The objective is to find, among 15 crystals of space group P1, a crystal whose band gap is 4.999 eV within 0.200 eV. Each candidate is calculated separately with GLLB-SC in GPAW. The crystal structures used here had previously been relaxed with PBEsol. Each candidate is listed below together with its known mean atomic mass.

```
candidate     mean atomic mass (u)
MgZnCd2Te2S2                  79.2
Si10Ge5Sn                     47.7
ZrHf2Si3N8                    46.0
Na6AsPSe4S4                   43.0
AlIn3AsP3                     67.4
Mg3ZnSi4As8                   53.1
TiSi2GeN4O2                   26.5
Mg4SiGe2SnN8                  31.3
MgZnSi2S6                     33.8
MgZnCd2TeS3                   67.3
Mg3ZnSi4P8                    31.2
Hf2Sn2SeS7                    74.8
GePbSeS3                      75.8
Si2As3PO14                    26.8
ZrHf3O8                       62.9
```

For crystals of space group P1, earlier results indicate that the band gap is mostly smaller where the mean atomic mass is higher. This trend is used to select the next candidate.

For Mg4SiGe2SnN8, the first candidate, the calculated band gap is 4.490 eV. With the result too low, a candidate with a lower mean atomic mass is selected, namely Si2As3PO14 at 26.8 u. It yields 5.076 eV. This is the crystal in question, and no further candidates are examined.